To find a crystal among 14 crystals of three elements with a phonon-limited resistivity at 300 K of 104.78 μΩ cm (within 0.70 μΩ cm), candidates were calculated one after another at the PBEsol level using ABINIT. The following table collects the Fermi velocities of the candidates, which are known from earlier calculations.

| candidate | mean Fermi velocity (×10⁵ m/s) |
|---|---|
| InNiSn (half-Heusler) | 9.18 |
| InNiSb (half-Heusler) | 7.50 |
| HfMoC (P3m1) | 2.19 |
| ZrWN (P3m1) | 6.30 |
| Mo2GeC (P-6m2) | 4.41 |
| WMoC2 (P-6m2) | 5.47 |
| HfNbN2 (P-6m2) | 4.70 |
| CoPtSi (half-Heusler) | 5.52 |
| TaNbSi (P3m1) | 5.38 |
| Al2NiPt (Heusler) | 7.99 |
| NbWMo2 (F-43m) | 7.30 |
| HfTiN2 (P-6m2) | 5.12 |
| HfTaN2 (P-6m2) | 5.00 |
| MgNiSb (half-Heusler) | 6.81 |

The choice among the candidates is guided by earlier results for crystals of three elements, in which a higher Fermi velocity mostly came with a lower phonon-limited resistivity at 300 K.

The search starts with Al2NiPt, which yields a phonon-limited resistivity at 300 K of 10.09 μΩ cm.

The value lies below the target, and the next candidate, HfMoC, has a lower Fermi velocity of 2.19 ×10⁵ m/s. It yields 104.60 μΩ cm.

As this value agrees with 104.78 μΩ cm within the tolerance, this is the crystal sought, and the search ends here.